The question here is at which strain along [010] under uniaxial stress the mean nearest-neighbour distance of HfTiN (Cmmm) reaches 2.116 Å, within 0.001 Å. We answer it with PBEsol calculations in the unnamed code. We were able to run the calculations at -3, -2, -1 and 0 %, and at no other settings.

A first calculation at -2 % gives a value of 2.113 Å. With the value too low, the choice of the next setting follows from the fact that stretching a crystal usually moves its atoms apart. Accordingly, 0 % is tried next, and it yields 2.119 Å.

From a straight line through the latest two values, the target falls at roughly -1.0 %. Running the nearest setting, -1 %, gives 2.116 Å. This lies within the tolerance, which completes the search.